## Crystals of space group I-4: a search by elastic constant C11

I look among 10 crystals of space group I-4 for one with an elastic constant C11 of 57.4 GPa, within 4.0 GPa. Each candidate is calculated separately with PBE in CP2K 2026.2. Before starting, I list the formation energy of the candidates, which earlier calculations have already provided.

| candidate | formation energy (eV/atom) |
|---|---|
| ZnHgSiSe4 | -0.450 |
| InPS4 | -0.385 |
| ZnGaInTe4 | -0.397 |
| CsLiTeO4 | -1.254 |
| YNbGe2O8 | -2.259 |
| BPO4 | -2.218 |
| AlAsO4 | -1.854 |
| SiGeS4 | -0.483 |
| ZnHgSiTe4 | -0.196 |
| ZnHgSiS4 | -0.588 |

Earlier results for crystals of space group I-4 show that those with a higher formation energy mostly have a lower elastic constant C11. I use this to choose the next candidate.

I start with SiGeS4. The calculation gives 44.2 GPa.

I need a higher value, so I go to a crystal with a lower formation energy. For CsLiTeO4, with -1.254 eV/atom, I get 44.8 GPa.

The result is below the target. I therefore choose AlAsO4, with a lower formation energy of -1.854 eV/atom, and get 56.9 GPa.

This is the crystal I was looking for, so the search ends after three runs.